Which of 11 crystals that contain silver has a transverse speed of sound of 1.98 km/s, to within 0.04 km/s? We calculate the transverse speed of sound for one candidate at a time, using r2SCAN in VASP 6.6.1. The table below lists, for each candidate, the volume per atom obtained in earlier calculations.

```
candidate	structure	volume per atom (Å³)
AgInTe2	P-4m2	34.03
ThAg2	P6/mmm	22.90
TlAgS2	I-42d	25.68
ZrAg	P4/nmm	20.01
AlAg	R-3m	16.38
Ag3PSe4	Pmn2_1	24.34
GaAgHg2SeS3	Cm	24.57
Ca2InAgSe4	I-42m	31.75
Na3AgO	Pm-3m	19.24
InAg3	Cu3Au type	18.40
AgNbO3	C2/m	14.23
```

For crystals that contain silver, earlier results indicate that volume per atom and transverse speed of sound mostly run against each other. A larger volume per atom tends to mean a smaller value of transverse speed of sound, and we let this steer the search.

For Ag3PSe4, our first candidate, the result is 1.49 km/s. That falls short, so we pick a candidate with a smaller volume per atom, namely InAg3 (18.40 Å³), which yields 1.55 km/s. We are below the target and therefore move to a smaller volume per atom. For AgNbO3, at 14.23 Å³, we find 1.98 km/s. This crystal is therefore the one we were looking for.